Selection of a crystal from crystals of space group P3m1 for a set band gap

A search was made among 12 crystals of space group P3m1 for a band gap of 0.99 eV, within 0.05 eV, with each candidate calculated in turn using PBEsol0 in PySCF 2.15.1. The calculations used structures that had previously been relaxed with PBE+D3(BJ). For all candidates, the mean atomic mass was available beforehand. The values are listed below.

```
candidate  mean atomic mass (u)
Ga4Se3S                      68
Cd2AsBr                      95
W2SeS3                       90
Zn2NCl                       45
SiSeS                        46
In4Se3S                      91
SnSeS                        77
Al4Se3S                      47
HfSnSe2S2                    87
Cd2AsI                      107
In4TeSeS2                    91
TiAsCl                       53
```

Earlier work on crystals of space group P3m1 had shown a general tendency for a higher mean atomic mass to accompany a smaller band gap, and the search followed this tendency.

HfSnSe2S2 was calculated first, and its band gap was found to be 2.04 eV. As the value exceeded the target, the next candidate was Cd2AsI, whose mean atomic mass was higher at 107 u. The result was 0.98 eV. This crystal satisfied the requirement of 0.99 eV, and the search closed after two runs.